The task is to find the biaxial strain in its plane at which Al2BN3 (single layer) has a maximum zone-centre phonon frequency without LO shift of 1284.4 cm⁻¹, to within 10.0 cm⁻¹. Each run uses PET-MAD-S 1.6 in UPET. Runs can only be done at -2, -1, 0, +1 and +2 %. Nothing in between is available.

Starting at -1 %, the calculation returns 1223.3 cm⁻¹. The first value lies below the target. Which way to move is not yet known, so a second run follows at +1 %, with 1119.1 cm⁻¹.

A straight line through the two latest runs crosses the target at about -2.2 %. The run at -2 %, nearest to this, gives 1279.9 cm⁻¹. This meets the tolerance, which ends the search after three runs.